We look for the strain along [100] under uniaxial stress that gives ThGeO4 (I4_1/amd) a band gap of 3.857 eV, to within 0.010 eV. Each run is a PBEsol calculation in VASP. For this search, the available settings are -3, -2, -1 and 0 %. Values in between cannot be calculated.

First try: -2 %. This gives 3.789 eV.

That is too low. One run does not show which way to go. So a second run follows at -1 %. It gives 3.853 eV.

The result matches 3.857 eV within the tolerance. We stop here.